**Search among crystals of three elements for a target Young's modulus**

Among 12 crystals of three elements, we look for one with a Young's modulus of 147.8 GPa within 10.0 GPa. The Young's modulus is calculated for one candidate at a time with PET-MAD-S 1.6 in UPET. Earlier calculations provide the volume per atom for every candidate. The following table collects these values.

\begin{tabular}{lr}
\hline
candidate & volume per atom (Å³) \\
\hline
MgAuAs (P6\_3mc) & 19.395 \\
Hf2TaC3 (Immm) & 11.949 \\
ZrTaN2 (P-6) & 12.112 \\
Ga5P4N (Imm2) & 18.172 \\
Ag2AuPd (Pmm2) & 16.823 \\
HfNbN2 (Ama2) & 11.078 \\
TiAl2Pt (P3m1) & 15.622 \\
In2CuAu (P-3m1) & 20.489 \\
ZnHgS2 (P4/mmm) & 18.820 \\
Nb2AsN (Pc) & 15.340 \\
SiGe3Sn2 (Cmc2\_1) & 26.074 \\
Ta4CN (P31m) & 13.529 \\
\hline
\end{tabular}

Earlier results for crystals of three elements show that those with a larger volume per atom mostly have a lower Young's modulus. This guides the choice among the candidates. For Hf2TaC3, the first candidate, the Young's modulus is 396.7 GPa. This result is too high, so the next candidate should have a larger volume per atom. It is MgAuAs, with a volume per atom of 19.395 Å³, and gives 42.5 GPa. The last two results, joined by a straight line, point to a volume per atom of about 17.181 Å³. Ag2AuPd is nearest among those left (16.823 Å³) and gives 94.0 GPa. A straight line through the last two results puts the target at a volume per atom of about 14.136 Å³. Of the remaining candidates, Ta4CN comes nearest, with 13.529 Å³. It gives 328.6 GPa. A linear estimate gives a volume per atom of about 16.068 Å³. Among the remaining candidates, TiAl2Pt comes closest at 15.622 Å³. It gives 144.2 GPa. This value is within the tolerance. The search ends with this crystal, after five runs.